Using HSE06 in the unnamed plane-wave code, calculate the Young's modulus of 11 crystals that contain palladium one by one until one comes to 60.15 GPa within 5.00 GPa.

The candidates and their volumes per atom, known from earlier runs:

| candidate | structure | volume per atom (Å³) |
|---|---|---|
| AlPd3 | I4/mcm | 14.567 |
| InNiCuPd | Pmmm | 14.278 |
| PdPb | NiAs type | 21.882 |
| NiCuPd4Sn2 | Pmmm | 15.129 |
| SrCuPdGe2 | I-4m2 | 19.363 |
| AlPd | CsCl type | 14.217 |
| NiCuPdSn | Pmmm | 14.257 |
| La2CuPd | P4/mmm | 24.905 |
| Zr3Al3Cu2Pd | P-62m | 16.936 |
| InAuPd2 | P4/mmm | 16.641 |
| PdPtSi2 | Pmn2_1 | 14.771 |

Guide for the search: among crystals that contain palladium, the volume per atom and the Young's modulus have mostly moved in opposite directions in earlier results, a larger volume per atom going with a lower Young's modulus. Started with SrCuPdGe2. Its Young's modulus comes out at 96.74 GPa. The value is too high, so the next pick has a larger volume per atom. PdPb, with 21.882 Å³, gives 60.86 GPa. Match found: this is the crystal that was looked for. Search closed.